Adjustment of the biaxial strain in the (010) plane for a chosen in-plane stress of TiMoN2O2 (C2/m)

I searched for the biaxial strain in the (010) plane at which the calculated in-plane stress of TiMoN2O2 (C2/m) equals 1.831 GPa within 0.300 GPa. All runs used PBE in SIESTA. Only a fixed set of settings could be run, namely -1, -0.5, +0.5 and +1 %.

The starting point was -0.5 %, where the value came out as -1.704 GPa. It is known that more stretching needs more tensile stress. Because the current value was too low, this pointed to +1 % as the next setting, and the run there gave 3.164 GPa. A straight line through the last two runs reaches the target at about +0.59 %. The nearest available setting is +0.5 %, and it gave 1.628 GPa. This falls within the tolerance, and the search was complete.